### Adjusting the volume per atom of ZrTi2GeO8 (Cm) by varying the pressure

Here the aim is to adjust the pressure until the volume per atom of ZrTi2GeO8 (Cm) comes within 0.03 Å³ of 11.33 Å³. Each run is a calculation with PBEsol in VASP. It should be kept in mind that runs are possible at 0, 2.5, 5 and 10 GPa and at no other settings.

The first run, at 5 GPa, gives 11.60 Å³.
Our result is too high, and we use what is known to decide the next step. As pressure lowers the volume per atom, the appropriate setting is 10 GPa. With it we obtain 11.33 Å³.
This lies within the tolerance, and we stop the search at this point.